Matching a desired minimum direct gap within crystals of three elements

We search 11 crystals of three elements for a minimum direct gap of 2.5 eV within 0.2 eV. The minimum direct gap of each candidate is calculated separately with PBE0 in VASP 6.6.1. Before these calculations, the structures were relaxed with r2SCAN+D3(BJ).

Below, each candidate is listed with its known mean atomic mass.

<table>
<tr><th>candidate</th><th>structure</th><th>mean atomic mass (u)</th></tr>
<tr><td>MgTiO3</td><td>P4mm</td><td>24</td></tr>
<tr><td>ScInTe3</td><td>P3m1</td><td>109</td></tr>
<tr><td>AlB3N4</td><td>Imm2</td><td>14</td></tr>
<tr><td>ScHO2</td><td>Cmc2_1</td><td>19</td></tr>
<tr><td>ScHO2</td><td>R-3m</td><td>19</td></tr>
<tr><td>MgTiS3</td><td>P4mm</td><td>34</td></tr>
<tr><td>GaB5N6</td><td>P-62m</td><td>17</td></tr>
<tr><td>ScHO2</td><td>Pnma</td><td>19</td></tr>
<tr><td>Mo4Se7S</td><td>Pm</td><td>81</td></tr>
<tr><td>ScHO2</td><td>P6_3/mmc</td><td>19</td></tr>
<tr><td>ScHO2</td><td>P2_1/m</td><td>19</td></tr>
</table>

Among crystals of three elements, a higher mean atomic mass mostly goes with a smaller minimum direct gap. This is known from earlier results. We use it to choose the next candidate.

The search starts with GaB5N6, which gives 5.9 eV.

Too high a result calls for a higher mean atomic mass. The candidate Mo4Se7S, at 81 u, gives 2.4 eV.

This crystal meets the target within the tolerance. The search is complete.